The task is to find, among 10 crystals that contain gallium, a crystal with a density of 5.264 g/cm³ within 0.070 g/cm³. We calculate one candidate after another with r2SCAN+D3(BJ), using VASP. Each candidate comes with a known mean atomic mass, listed in the table below.

```
candidate   structure  mean atomic mass (u)
AlGaBN3            Cm                 24.92
Ga2InTeSe2         Cm                 89.97
Ga4In2Se9        C2/m                 81.28
Al2GaInP4        P3m1                 45.30
Ga3AsP2          P3m1                 57.67
GaTe             C2/m                 98.66
GaB4As2N3          Cm                 30.48
AlGa4As4P       I-4m2                 63.65
Ga3InSe4         P3m1                 79.98
GaInSe2            Cm                 85.62
```

Among crystals that contain gallium, a higher mean atomic mass mostly goes with a higher density, according to earlier results. This guides which candidate I pick next.

1. For the first candidate, GaTe, we obtain 5.387 g/cm³.
2. With the result above the target, we turn to a lower mean atomic mass. The candidate Ga2InTeSe2 has a mean atomic mass of 89.97 u and gives 5.305 g/cm³.

The result falls within the tolerance, so this is the crystal the search is after.